## Search over pressure for a target lattice parameter a in Si3Ge (R3m)

Sought here is the pressure that gives Si3Ge (R3m) a lattice parameter a of 3.8995 Å within 0.0010 Å. The values come from PBE in CP2K 2026.2. Sampling is restricted to 0, 0.5, 1 and 1.5 GPa, with nothing in between.

The search begins at 0 GPa, with a result of 3.9152 Å.

So far the result is too high. Because pressure usually shortens the lattice parameters, the search turns to 1 GPa. The run there gives 3.8997 Å. This falls within the tolerance, so the search for 3.8995 Å ends with two runs.